### Finding a crystal with a set band gap among crystals of three elements

Which of these 10 crystals of three elements has a band gap of 4.2 eV, to within 0.2 eV? We work through them one at a time with LDA in GPAW. Keep in mind that the geometries were taken from a PBE relaxation done beforehand. Each candidate's mean atomic mass is known in advance and given below.

```
candidate,structure,mean atomic mass (u)
KAuO2,Cmcm,67
Ga4Sb3As,P-4m2,90
Ti4Si3Ge,C2/m,44
Hf3SiO8,C2/m,58
Si2SnC3,P3m1,35
TiSi3O8,P-4,22
GaAlP2,R3m,40
MgHg2N2,I4/mcm,91
ZnSiN2,R3m,30
Li8HfO6,R-3,22
```

To pick candidates we lean on earlier results for crystals of three elements: those with a higher mean atomic mass mostly have a smaller band gap.

We begin with Ti4Si3Ge and obtain 0.0 eV.

The result is below the target. We move to a lower mean atomic mass and pick TiSi3O8 (22 u), which gives 4.2 eV.

That is within the tolerance, so this is the crystal we were looking for.